### Finding the share of Si replaced by Ge that sets the lattice parameter c of PdPtSi2 (P2_1/m)

The task is to find the share of Si replaced by Ge at which PdPtSi2 (P2_1/m) has a lattice parameter c of 6.197 Å, within 0.002 Å. Each trial is a MACE-MPA-0 calculation in MACE. Runs are available at 0, 6.25, 12.5 and 25 % only, so the answer must be sought among these settings.

The first run, at 6.25 %, gives 6.168 Å. This is too low, and a single run cannot tell us which way to go, so a second run is made at 0 %. It gives 6.160 Å. A straight line through the last two runs reaches the target at about 28.9 %. The nearest available setting is 25 %, which gives 6.196 Å. We are within the tolerance, so the search is complete.

Below, the runs just described are set out in the order in which they were carried out.

| share replaced (%) | c (Å) |
|---|---|
| 6.25 | 6.168 |
| 0 | 6.160 |
| 25 | 6.196 |